Here is how I searched 9 crystals that contain aluminium for a shear modulus of 96 GPa, to within 2 GPa. Each candidate was calculated separately with PBE in the unnamed code. Earlier calculations give the volume per atom for each candidate, as follows:

| candidate | structure | volume per atom (Å³) |
|---|---|---|
| Sc3AlN4 | R-3m | 10.7 |
| YSc2Al2InN6 | P1 | 13.7 |
| Al4CoRu3 | Im-3m | 13.1 |
| ScAl2GaIn2N6 | Cm | 13.2 |
| AlSb | zinc blende | 30.2 |
| LaYAl2O6 | P-3m1 | 12.9 |
| ScAl2InO6 | R3 | 10.3 |
| ScAlGaBiO6 | R3 | 11.3 |
| Y2ScAlO6 | R3 | 12.4 |

For crystals that contain aluminium, previous results suggest that a larger volume per atom tends to mean a lower shear modulus, and I picked candidates accordingly.

I began with YSc2Al2InN6 and found a shear modulus of 55 GPa. Too low. Next I took ScAl2InO6, whose volume per atom is smaller (10.3 Å³), and got 95 GPa. So this one fits, and I did not need to look further.